Our question: which of 9 nitrogen-doped crystals has a substitution energy of 5.69 eV, within 0.30 eV? We calculate the substitution energy for one candidate at a time, with PBEsol in Quantum ESPRESSO.

Before we start, here is the change in volume per atom of each candidate, taken from earlier calculations.

```
candidate	crystal structure	defect	change in volume (%)
MnO	R-3m	N-doped, cell of 28 atoms	-1.59
SrLaAlO4	I4mm	N-doped, cell of 35 atoms	0.62
VO2	P4_2/mnm	N-doped, cell of 24 atoms	0.14
TaC	rock salt	N-doped, cell of 32 atoms	-0.19
Si3GeC2	C222_1	N-doped, cell of 24 atoms	-0.74
SiO2	P3_121	N-doped, cell of 27 atoms	0.84
RbNaH2O2	Pm	N-doped, cell of 36 atoms	0.26
IClO	R-3	N-doped, cell of 36 atoms	-0.27
MoSiC2	P3m1	N-doped, cell of 48 atoms	-0.39
```

We can use a trend seen in nitrogen-doped crystals. Those with a larger change in volume per atom mostly have a higher substitution energy.

First up: N-doped MoSiC2. We get a substitution energy of -1.78 eV.

Since the value is too low, a crystal with a larger change in volume per atom is chosen next. This is N-doped SrLaAlO4, with 0.62 %, and it gives 5.60 eV.

So this is the crystal that matches the target of 5.69 eV. The search ends.